The question was which biaxial strain in the (0001) plane gave Al4In4Sb3AsP4 (R3m) a volume per atom of 26.358 Å³, within 0.040 Å³. It was answered with calculations using PET-MAD-S 1.6 in UPET. The workflow allowed runs at -1, -0.5, 0, +0.5 and +1 % and at no other settings.

Starting at +1 %, the calculated value was 27.003 Å³.

The run left the value too high. As stretching a crystal usually gives it more volume, the setting was moved to +0.5 %, and the result was 26.813 Å³.

A straight line through the last two runs reached the target at about -0.70 %. The nearest setting available was -0.5 %, which gave 26.434 Å³.

The previous step moved in the right direction without reaching the target, so the search continued at -1 %, which gave 26.246 Å³.

The search ended without a setting that met the tolerance. The target of 26.358 Å³ lay between the results for the neighbouring settings -1 % and -0.5 %, but neither was close enough. The closer of the two was -0.5 %, with 26.434 Å³. A straight line between the two results reached the target at about -0.70 %.